We searched 14 crystals that contain lead for one with a volume per atom of 18.6 Å³ (within 0.8 Å³). Candidates were calculated one after another with PBEsol in VASP.

The table below gives the known mean atomic mass of each candidate.

| candidate | mean atomic mass (u) |
|---|---|
| ZrAl2PbO6 (I-42m) | 45 |
| ZrHfPb2O6 (P4mm) | 78 |
| NiPdPb (P4/nmm) | 124 |
| HgPbO3 (Cmcm) | 91 |
| TaSnPb2O6 (Fm-3m) | 81 |
| SrSiGePbO6 (Pmmm) | 49 |
| CdPb3Te4 (R-3m) | 156 |
| CaZr2PbO6 (Cmmm) | 53 |
| Pb3O4 (P4_2/mbc) | 98 |
| Sn2Pb (antifluorite) | 148 |
| VAg2PbO4 (P-6m2) | 67 |
| Ca4SnPbO8 (P2/m) | 44 |
| LaPb3 (Cu3Au type) | 190 |
| ZrRuSnPbO6 (Imm2) | 61 |

Earlier results had shown that, for crystals that contain lead, the mean atomic mass and volume per atom mostly rise together, a higher mean atomic mass going with a larger volume per atom. This informed the choice.

We started with Ca4SnPbO8, which gave 13.3 Å³. The result fell short of the target, so we went to ZrHfPb2O6, whose mean atomic mass of 78 u is higher. It gave 14.2 Å³. Too low. The next candidate, Pb3O4, had a higher mean atomic mass of 98 u and came out at 18.6 Å³. So this was the crystal in question, found after three runs.